# Determination of the strain along [0001] under uniaxial stress that yields a target uniaxial stress in Cu2TeSe (P-6m2)

For Cu2TeSe (P-6m2), the strain along [0001] under uniaxial stress is sought that yields a uniaxial stress of -0.4 GPa, with a tolerance of 0.1 GPa. Answers are obtained from PET-OMAD-S calculations carried out with UPET. The available runs are restricted to settings of -1.6, -0.8, +0.8 and +1.6 %.

An initial calculation at +0.8 % yields 0.4 GPa.

The value obtained so far is too high. Since more stretching needs more tensile stress, the next run used -1.6 %, which gave -0.8 GPa.

From a linear estimate through the last two points, the target is expected near -0.80 %. We therefore run at -0.8 %, the closest available setting, and obtain -0.4 GPa.

This value lies within the tolerance, and the search therefore ends after three runs.